# Pressure as a handle on the lattice parameter a of H9C11O (P-1)

So, for H9C11O (P-1), we're looking for the pressure where the lattice parameter a comes out at 8.0297 Å, within 0.0090 Å. Each run is an rVV10 calculation in the unnamed code. The runs available to us cover 0, 0.5, 1 and 2 GPa, and nothing in between.

Starting with 0 GPa, the result is 8.0803 Å.
With the value too high, and given that pressure usually shortens the lattice parameters, the next setting to try is 0.5 GPa. It gives 8.0321 Å.
So we are within the tolerance of the target and can stop here.